**Searching crystals of four elements for a given formation energy**

Among 9 crystals of four elements, I searched for a formation energy of -1.1604 eV/atom within 0.0800 eV/atom, running PBEsol in Quantum ESPRESSO 7.5 for one candidate at a time.

The volume per atom of each candidate is known from earlier calculations:

```
candidate          volume per atom (Å³)
Sc2CuAgCl8 (P-4)                 27.414
HfSiGe2O8 (Cmmm)                  9.713
Na2TaNbO6 (P4/m)                 11.896
Ag4WMoO8 (F-43m)                 14.111
In2Cu2Te3S (C2)                  27.128
TiTaSiGe (Pmm2)                  15.459
AlGaCu2O4 (C2/m)                 10.413
V3Ag2TeS6 (P-62m)                16.939
Y2ScInN4 (P4mm)                  13.169
```

Among crystals of four elements, a larger volume per atom has mostly gone with a higher formation energy in earlier results, so the search uses that.

1. First candidate: TiTaSiGe, with a formation energy of -0.4042 eV/atom.
2. The result is too high. HfSiGe2O8, whose volume per atom is 9.713 Å³ and so smaller, gives -2.3786 eV/atom.
3. A straight line through the last two results puts the target at a volume per atom of about 13.258 Å³. The closest remaining candidate is Y2ScInN4 (13.169 Å³), which gives -1.3802 eV/atom.
4. From a straight-line estimate the target should lie at a volume per atom of about 13.930 Å³. Next is Ag4WMoO8 (14.111 Å³), giving -1.1777 eV/atom.

That is close enough to -1.1604 eV/atom to be within the tolerance, so this crystal is the one sought.